**Which of the films with (010) faces meets a set ionisation energy**

The target was an ionisation energy of 5.96 eV, within 0.10 eV, among 10 films with (010) faces. Calculations used PBEsol+D3 in GPAW 26.7.0, one candidate at a time. Structure relaxation had been done earlier with PBEsol. The band gap of each candidate was known from earlier calculations and is listed below.

| candidate | crystal structure | film | band gap (eV) |
|---|---|---|---|
| AlGaAsP(010) | Pmc2_1 | 13.6 Å | 0.97 |
| AlGa2In3As3P3(010) | Cm | 6.1 Å | 0.43 |
| MgGeAs2(010) | Pna2_1 | 12.6 Å | 1.05 |
| MgCd3Se2S2(010) | Cm | 10.5 Å | 1.73 |
| SiGeO4(010) | Cmmm | 12.3 Å | 2.35 |
| Si2GeSnC2(010) | Cm | 6.9 Å | 0.24 |
| Na2ZnGeO4(010) | C222_1 | 7.7 Å | 2.40 |
| ZnGeN2(010) | Pna2_1 | 9.6 Å | 1.67 |
| SnSiO4(010) | P2_1/c | 4.6 Å | 2.09 |
| Ga5As3P2(010) | Cm | 3.9 Å | 1.64 |

Earlier data on films with (010) faces linked a larger band gap with a higher ionisation energy in most cases. This relation, limited to films with (010) faces, directed the search.

First, Ga5As3P2(010) was calculated. Its ionisation energy came out as 5.38 eV. Too low. A larger band gap was sought, and MgCd3Se2S2(010), at 1.73 eV, gave 6.01 eV. The result for MgCd3Se2S2(010), 6.01 eV, met the target of 5.96 eV. The search ended after two runs.